### Searching among crystals that contain calcium for a chosen shear modulus

The task is to pick, from 10 crystals that contain calcium, a crystal with a shear modulus of 41 GPa within 2 GPa. We calculate the shear modulus with SevenNet-0 in SevenNet, one candidate at a time.

The table below lists the mean nearest-neighbour distance of each candidate, taken from earlier calculations.

```
candidate            mean nearest-neighbour distance (Å)
Sr3CaIn2Pd4 (P1)                                   2.924
CaGeS2 (R-3m)                                      2.770
Ca3GeP (Pm-3m)                                     2.914
BaCaPt3O8 (R3m)                                    2.112
Ca4Te3Se (Pm-3m)                                   3.155
CaAgAs (P6_3/mmc)                                  2.812
CaCuO2 (P4/mmm)                                    2.081
Sr2CaO3 (P-3m1)                                    2.528
Ca3GeAs (Pm-3m)                                    2.988
Cs2CaV4O12 (P4/mmm)                                1.918
```

Earlier results help here. Among crystals that contain calcium, those whose mean nearest-neighbour distance is larger mostly have a shear modulus that is lower, and this guides the choice.

The first candidate is CaAgAs, and its shear modulus comes out as 20 GPa. Being below the target, this points to a smaller mean nearest-neighbour distance, so we try CaCuO2 at 2.081 Å. It yields 58 GPa. Following a straight line through the previous two results leads to a mean nearest-neighbour distance of about 2.408 Å, so the next candidate is Sr2CaO3, at 2.528 Å. It gives 54 GPa. Since the result is too high, we move to CaGeS2, whose mean nearest-neighbour distance of 2.770 Å is larger. Its result is 32 GPa. A search of this kind can end without a result, and this one did. The rule that steered the search, together with the values already obtained, places the wanted mean nearest-neighbour distance between 2.528 Å and 2.770 Å. None of the remaining candidates lies in that interval, and the closest result, 32 GPa, belonged to CaGeS2.